At which biaxial strain in the (001) plane does the volume per atom of MgZnAl4O8 (Cm) equal 9.64 Å³, within 0.01 Å³? r2SCAN calculations in VASP 6.6.1 are used to answer this. Runs are available at -1.5, -0.75, 0, +0.75 and +1.5 % and at no intermediate or further settings.

The first calculation is done at -1.5 % and gives 9.58 Å³. So far the result is too low. From physics, stretching a crystal usually gives it more volume. Accordingly, 0 % was run next, and it gave 9.72 Å³.

Drawing a straight line through the last two points puts the target near -0.86 %. The run at -0.75 %, the nearest available setting, gives 9.65 Å³. This is sufficiently close to the target of 9.64 Å³, so the search ends after three runs.